### Finding the biaxial strain in the (0001) plane that gives WMoSeS3 (P3m1) a desired volume per atom

Calculations with GFN1-xTB in tblite are used to determine the biaxial strain in the (0001) plane at which WMoSeS3 (P3m1) reaches a volume per atom of 18.2 Å³, allowing a deviation of 0.1 Å³. Calculations are available only at -2, -1, 0, +1 and +2 %, so the answer can be given only in terms of these settings.

The first run, at 0 %, gives 17.7 Å³. It is established that stretching a crystal usually gives it more volume. As the value found up to this point is too low, the search continued at +1 %, where the calculation gave 18.0 Å³.

From a straight line through the last two results, the target should be reached at about +1.7 %, and the run at the nearest available setting, +2 %, yields 18.3 Å³. The result is thus within the tolerance, which concludes the search after three runs.